### Finding the shear strain between [001] and [110] that gives LiBr (rock salt) the wanted minimum direct gap

The question addressed here is at which shear strain between [001] and [110] the minimum direct gap of LiBr (rock salt) reaches 4.98 eV, within 0.01 eV, and calculations with SIESTA at the PBEsol level are used to answer it. Because runs can be performed only at 0, +1.8, +3.6 and +5.4 %, the discussion that follows is confined to these settings.

A calculation at 0 % provides the starting value of 5.05 eV.

A value that is too high at the very end of the range leaves only the settings on one side to be tried, and the search accordingly moved to +1.8 %, where the result was 4.98 eV. The result is therefore close enough to the target, and the search concluded after two runs.